## The shear modulus of crystals of three elements and a search for a set value

The task is to find, among 9 crystals of three elements, a crystal whose shear modulus is 20.05 GPa within 3.00 GPa. Each candidate is calculated in turn with MACE-MPA-0, using MACE.

The volume per atom of every candidate is already known from earlier calculations. The table lists these values.

| candidate | structure | volume per atom (Å³) |
|---|---|---|
| Zn2GeO4 | I-42d | 12.6 |
| HfRu2Sn | Heusler | 16.4 |
| InAlSb2 | P-4m2 | 32.8 |
| InNO4 | P3_121 | 10.6 |
| Mn2TeSe | R3m | 29.5 |
| Sc3In2N5 | R3m | 15.3 |
| GaAlAs2 | P3m1 | 23.6 |
| Nb2WMo | Pmm2 | 16.9 |
| CrMoC2 | P4/mmm | 9.4 |

Earlier results hold a useful trend for crystals of three elements. Their shear moduli mostly fall as their volumes per atom rise, so a larger volume per atom points to a lower shear modulus, and this guides the choice.

The calculation for CrMoC2, the first candidate, gives 116.00 GPa.

This is too high, so the next candidate has a larger volume per atom: InAlSb2, at 32.8 Å³. It gives 20.22 GPa.

This crystal is the one sought, and the search ends.